The aim was to find the biaxial strain in the (0001) plane at which the minimum direct gap of Si3N4 (P31c) reached 6.4 eV, within 0.1 eV. This was determined by calculations with HSE06@PBE in GPAW 26.7.0. These calculations were performed on structures relaxed in advance with PBEsol. Runs were possible only at the following settings: -3.6, -2.4, -1.2 and 0 %.

A first calculation was carried out at 0 % and gave 6.2 eV.

Because the opening run sat at an extreme of the range and its result fell short of the target, the search continued from the one side left open. Setting −2.4 % was tried next and yielded 6.7 eV.

The last two results, joined by a straight line, pointed to roughly −1.0 %. Since −1.2 % was the nearest available setting, the run was made there, giving 6.4 eV.

The value was within the tolerance, so the search concluded after three runs.